## Finding the biaxial strain in the (100) plane that gives VP2O7 (P2_1) a chosen in-plane stress

For VP2O7 (P2_1), we look for the biaxial strain in the (100) plane at which the in-plane stress comes to 0.8 GPa, within 0.3 GPa. Each run is a calculation with SevenNet-0 in SevenNet. Calculations are available only at the following settings: -2.4, -1.2, +1.2 and +2.4 %.

We start at +2.4 % and obtain 2.3 GPa. The value so far is too high. Since more stretching needs more tensile stress, the next setting should lie on the side this indicates, so we try +1.2 %. It gives 0.9 GPa. This lies close enough to the target, and we stop here.